**Biaxial strain in the (001) plane needed for a chosen strain normal to the plane in TaSbO5 (P2/m)**

For TaSbO5 (P2/m), we look for the biaxial strain in the (001) plane that brings the strain normal to the plane to 1.48 %, to within 0.10 %, using PBEsol calculations in VASP 6.6.1. For this, the options are -2.4, -1.2, +1.2 and +2.4 %, with nothing outside that list.

We start at +2.4 %, which gives -1.16 %. So far the result is too low, and a crystal that is stretched in a plane usually gets thinner across it. That points to +1.2 %, and the run there gives -0.61 %. A linear estimate from the last two runs points to about -3.4 %. The closest setting we can use is -2.4 %, and it gives 1.50 %. This result is within tolerance, and the search is done.